We want to find the biaxial strain in the (001) plane at which NiPdGe2 (P2_1/c) has a density of 8.267 g/cm³, with a tolerance of 0.010 g/cm³. To do this, we run PBE calculations in Quantum ESPRESSO at several settings. The available settings are -1.5, 0, +1.5 and +3 %. Any answer therefore has to be one of these values.

We begin at 0 % and obtain 8.442 g/cm³.

The result so far is too high. Since stretching a crystal usually lowers its density, the next setting should lie on the side that corrects this, so we ran +1.5 %, which gave 8.346 g/cm³.

Drawing a straight line through the last two results, we expect the target near +2.7 %. We take the closest setting we can, +3 %, and get 8.264 g/cm³.

This result meets the target within the tolerance, so we stopped the search at this point.